# Band gap of K3SbO4 (P-43n) as a function of biaxial strain in the (001) plane

For K3SbO4 (P-43n), we look for the biaxial strain in the (001) plane that brings the band gap to 2.889 eV, to within 0.005 eV, using BLYP+D3 calculations in SIESTA. For the record, HSE06 was used to relax the crystal structures before these values were calculated. The available settings are limited to -4.5, -3, -1.5 and 0 %.

We start at 0 %, which gives 2.791 eV. Run one used an extreme setting, and its value was too low. That leaves settings on one side only, and −1.5 % comes next, giving 2.830 eV. The result moved toward the target without reaching it, so −3 % comes next. It gives 2.864 eV. Using a straight line through the two latest runs, the estimate is about −4.1 %. The nearest setting available is −4.5 %. Result: 2.892 eV. That falls within tolerance, which finishes the search in four runs.